**Finding the share of Ga replaced by Al at which Ga3InO6 (R3) reaches a target band gap**

Calculations with HSE06@PBE in GPAW 26.7.0 are used to find the share of Ga replaced by Al at which the band gap of Ga3InO6 (R3) equals 5.163 eV within 0.090 eV. Before these calculations, all structures had been relaxed with PBE. Only the settings 0, 33.3, 66.7 and 100 % are available for calculation, and no values in between can be run.

A first run at 33.3 % yields 3.944 eV. Too low, but the direction is not yet clear from a single run. A second run at 66.7 % gives 4.481 eV. That moved toward the target without reaching it, so the search goes on to 100 %, which gives 5.173 eV. That result is within the tolerance, and the search stops after three runs.

The table below lists every run described above, in the order in which they were made.

```
share replaced (%)  band gap (eV)
33.3                        3.944
66.7                        4.481
100                         5.173
```